Target: a bulk modulus of 63.23 GPa, within 5.00 GPa, among 12 crystals that contain scandium. Calculations run one candidate at a time, with PBE in GPAW 26.7.0. Volume per atom of each candidate, from earlier calculations:

```
candidate	structure	volume per atom (Å³)
Sc2PBr3	P4/mmm	25.596
Sc3GaSi	Pm-3m	24.505
ScTaPd2Sn2	R3m	20.892
Sc3GaC	Pm-3m	17.948
ScInN2	R3m	15.222
Li2ScBiS4	C2/m	20.031
ScAlN2	P3m1	12.556
Cs2ScInF6	Fm-3m	21.178
Sc3GaGe	Pm-3m	25.223
Sc3AlGe	Pm-3m	25.246
ScGa3	Cu3Au type	17.557
Sc3InN4	P4/mmm	11.845
```

Guide for the choice: in earlier results for crystals that contain scandium, volume per atom and bulk modulus mostly move in opposite directions, a larger volume per atom with a lower bulk modulus.

The search begins with Sc3GaC, whose bulk modulus is 101.97 GPa. That is too high, so the next candidate should have a larger volume per atom: ScTaPd2Sn2, with 20.892 Å³, which gives 119.06 GPa. ScTaPd2Sn2 breaks the rule of thumb: its result lies further from the target. The volume per atom does not settle everything, and the search continues. Since the value is too high, Sc2PBr3 is tried next for its larger volume per atom of 25.596 Å³. It gives 54.44 GPa. Linear estimate from the last two results: a volume per atom of about 24.956 Å³. Next is Sc3GaGe (25.223 Å³), the closest left, with 57.81 GPa. To raise the result, the next crystal has a smaller volume per atom: Sc3GaSi, at 24.505 Å³. Its calculation gives 59.29 GPa. Close enough to 63.23 GPa, so this crystal is the one looked for.